## The density of Ta2Nb2CN3 (P4/mmm) as a function of pressure

Using PBE in VASP 6.6.1, I searched for the pressure that brings the density of Ta2Nb2CN3 (P4/mmm) to 11.733 g/cm³, within 0.010 g/cm³. The available settings are 0, 2, 4, 6 and 8 GPa. No runs are possible between or beyond these values.

I began with a run at 0 GPa and got 11.456 g/cm³. At this point the result was too low. It is known that pressure raises the density, and that told me which side to search on. The next setting was 4 GPa, with a result of 11.597 g/cm³. Following a straight line through the last two runs leads to about 7.9 GPa. The nearest available setting, 8 GPa, gave 11.733 g/cm³. Since this lies within the tolerance, no further runs were needed. The search took three runs in total.